We search 10 crystals that contain cobalt for one with a maximum zone-centre phonon frequency without LO shift of 327.4 cm⁻¹ to within 3.0 cm⁻¹. Candidates are calculated one after another using PBEsol in VASP. The table below lists the known mean atomic mass of every candidate.

```
candidate              mean atomic mass (u)
CoNi2Pt3 (P4/mmm)                     126.9
CoNiRu2 (P-6m2)                        79.9
TaCo2Ag (P4/mmm)                      101.7
CoMoSi (half-Heusler)                  61.0
CoNi2 (CdI2 type)                      58.8
NbCoSb (half-Heusler)                  91.2
Al2Co2Cu (I4/mmm)                      47.1
CoRu (CsCl type)                       80.0
CoNiPd (P3m1)                          74.7
Co3Pd (Imm2)                           70.8
```

In crystals that contain cobalt, as earlier results show, those with a higher mean atomic mass mostly have a lower maximum zone-centre phonon frequency without LO shift. The search is directed accordingly.

A first calculation for TaCo2Ag yields 264.2 cm⁻¹. This is too low, so a crystal with a lower mean atomic mass comes next: CoMoSi, whose mean atomic mass is 61.0 u. It gives 329.5 cm⁻¹. No further crystals need to be examined, since this one meets the target within the tolerance.